## A target surface energy among films with (10-10) faces that contain ruthenium

Target: a surface energy of 2.851 J/m², within 0.050 J/m², among 10 films with (10-10) faces that contain ruthenium. Candidates are computed in turn with PET-OMat-S in UPET 0.3.1. From earlier calculations, the candidates have the following mean nearest-neighbour distances:

```
candidate           crystal structure    film  mean nearest-neighbour distance (Å)
TiNb3Al2Ru6(10-10)              P-3m1   3.8 Å                               2.5055
IrRu(10-10)                     P-3m1   4.7 Å                               2.6067
RuMoP(10-10)                    P-62m   5.2 Å                               2.3828
Ni2RuSi6(10-10)                 P-3m1  10.0 Å                               2.3336
NiRuSi(10-10)                   P-62m   5.8 Å                               2.3836
Al2Ru(10-10)                CdI2 type  14.8 Å                               2.5346
Ru(10-10)                         hcp  11.8 Å                               2.6344
RuRe(10-10)                     P-3m1   7.1 Å                               2.6420
Co3IrRu2(10-10)                 P-3m1   6.8 Å                               2.4828
TiNbAl2Ru4(10-10)                R-3m   5.0 Å                               2.4953
```

For films with (10-10) faces that contain ruthenium, earlier results suggest that the surface energy is mostly higher where the mean nearest-neighbour distance is larger, so the choice follows the mean nearest-neighbour distance.

1. Starting with Ni2RuSi6(10-10), the calculated surface energy is 1.310 J/m².
2. The result is too low. Next comes RuRe(10-10), whose mean nearest-neighbour distance is larger (2.6420 Å). It gives 2.830 J/m².

The result meets the target of 2.851 J/m², which ends the search with this crystal.